The question addressed here is which of 9 crystals that contain oxygen has a band gap of 2.89 eV, within 0.07 eV. The band gap is calculated with PBE+D3(BJ) in SIESTA for one candidate at a time. The geometries were not relaxed anew here, but taken from an earlier relaxation with PBE.

For all candidates the mean atomic mass is known in advance, as the following table shows.

| candidate | structure | mean atomic mass (u) |
|---|---|---|
| Ga2O3 | R-3c | 37 |
| MgZn3O4 | Amm2 | 36 |
| BaCaLuAsO6 | F-43m | 52 |
| Sr4Sb2O | I4/mmm | 87 |
| CdSO4 | Pmn2_1 | 35 |
| Al3InO6 | Cm | 29 |
| MgGeO3 | C2/c | 29 |
| SnSiO4 | Pmmm | 35 |
| SiGeO4 | P2_1 | 27 |

Previous results for crystals that contain oxygen suggest an opposing trend: where the mean atomic mass is higher, the band gap is mostly smaller, and the search draws on this.

1. For the first candidate, SiGeO4, the result is 4.38 eV.
2. Because the value exceeds the target, BaCaLuAsO6 is tried next, since its mean atomic mass of 52 u is higher. It returns 2.93 eV.

It follows that this is the crystal being looked for, found after two runs.